The task is to find the pressure at which the mean nearest-neighbour distance of Li2Br3 (R-3c) reaches 2.46 Å, to within 0.01 Å. Calculations with PBEsol in GPAW 26.7.0 are used to answer it. Only the settings 0, 2, 4, 6 and 8 GPa are available for calculation.

Starting at 2 GPa, the value obtained is 2.54 Å. It is known that pressure usually brings the atoms closer together. As the present value is too high, the next run uses 4 GPa, which returns 2.50 Å. A straight line through the last two runs suggests 6.0 GPa. The nearest setting that can be used is 6 GPa, giving 2.46 Å. That is close enough to the target, and the search stops at this point.